I wanted to know at which strain along [1-100] under uniaxial stress the Fermi velocity of SrGa2 (P6/mmm) reaches 5.42 ×10⁵ m/s, within 0.02 ×10⁵ m/s. I answered this with calculations using optB88-vdW in CP2K. My runs can be set up at -4.5, -3, -1.5 and 0 % and nowhere else.

My first run was at -3 %, and the result is 5.64 ×10⁵ m/s. This is above the target. To learn which way to go, I made a second run at 0 % and obtained 5.41 ×10⁵ m/s. The result meets the target of 5.42 ×10⁵ m/s within the tolerance, so the search ends after two runs. From an interpolation between the runs, I estimate that exactly 5.42 ×10⁵ m/s is reached near -0.13 %.